## Searching crystals that contain cadmium for a chosen effective electron mass

The target is an effective electron mass of 0.368 mₑ, within 0.010 mₑ, and the candidates are 9 crystals that contain cadmium. Calculations with PBEsol in VASP are run for one of them at a time. Before choosing, we list the minimum direct gap of each candidate, which earlier calculations have already provided.

```
candidate	minimum direct gap (eV)
In2CdTe4 (I-4)	0.781
Al2CdS4 (I-4)	2.881
MgZn8CdSe10 (P3m1)	0.934
MgZn4Cd3O8 (P3m1)	0.320
MgSc2Al2CdO8 (Pm)	3.108
Cd2B2O5 (P-1)	2.552
Ga3InCd2O8 (R-3m)	1.399
Sc2Al3InCd3O12 (Cm)	1.910
Zn3Cd3Te5S (Cm)	0.596
```

We are guided by earlier results for crystals that contain cadmium, in which those with a larger minimum direct gap mostly show a larger effective electron mass.

1. The first candidate is Cd2B2O5, and its effective electron mass comes out as 0.425 mₑ.
2. Since the value is too high, we pick a candidate with a smaller minimum direct gap. That is Ga3InCd2O8, at 1.399 eV, which yields 0.181 mₑ.
3. Too low. The next candidate, Sc2Al3InCd3O12, has a larger minimum direct gap of 1.910 eV and gives 0.363 mₑ.

That matches the target of 0.368 mₑ, so this crystal is the one sought.